The question is which of 12 crystals of four elements has a mean nearest-neighbour distance of 1.9263 Å, within 0.0300 Å. The mean nearest-neighbour distance is calculated for one candidate at a time with MACE-MPA-0 in MACE 0.3.16.

The following table lists the candidates together with the mean atomic mass of each, already known.

| candidate | structure | mean atomic mass (u) |
|---|---|---|
| Ta3Nb3As2P4 | Cm | 91 |
| ZrHf2GeO8 | P2 | 54 |
| TiNbAlO6 | P4_2nm | 29 |
| SrZn2AsP | P3m1 | 65 |
| CuSbTe2O8 | Pm | 47 |
| Hf2TeSO2 | P2_1 | 91 |
| Al5Ga5P2C6 | P3m1 | 34 |
| ZrSi3Ge2C2 | Cm | 43 |
| ScGeSbSe4 | I-4m2 | 79 |
| LaTiSO2 | P4/mmm | 50 |
| SrHfCuO4 | I4mm | 56 |
| Ti3Pt3Si2Ge | P-6 | 95 |

Among crystals of four elements, a higher mean atomic mass has mostly gone with a larger mean nearest-neighbour distance in earlier results, and the choice is made accordingly.

The first calculation, for Hf2TeSO2, yields a mean nearest-neighbour distance of 2.2850 Å. This is too high, so a crystal with a lower mean atomic mass is taken next: SrZn2AsP, with a mean atomic mass of 65 u. It gives 2.6327 Å. The result for SrZn2AsP moved away from the target, contrary to the rule of thumb, so the mean atomic mass alone does not determine the outcome. The search continues. Being above the target, the result points to a crystal with a lower mean atomic mass. For TiNbAlO6, with 29 u, the calculation gives 1.9399 Å. This crystal is therefore the one sought, and the search ends.